### Finding the biaxial strain in the (001) plane that gives Cs2Au2Br5Cl (Fmm2) its target band gap

The question for Cs2Au2Br5Cl (Fmm2) is at which biaxial strain in the (001) plane its band gap reaches 0.57 eV, within 0.02 eV. We are answering it with PBE+D3(BJ) calculations in SIESTA. For the geometry, we relied on structures relaxed earlier with PBE. Only -1.5, 0, +1.5 and +3 % are open to us as settings for the runs.

At 0 %, the starting point, the result is 0.73 eV.

Too high so far. To see which way the value moves, we ran a second point at +3 % and got 0.90 eV.

A linear estimate from the last two runs points to about −2.8 %. The nearest available setting is −1.5 %, and it gives 0.58 eV.

That result falls inside the tolerance, which completes the search.

The runs above are summed up in the table that follows, in the order we ran them.

| strain (%) | band gap (eV) |
|---|---|
| 0 | 0.73 |
| 3 | 0.90 |
| −1.5 | 0.58 |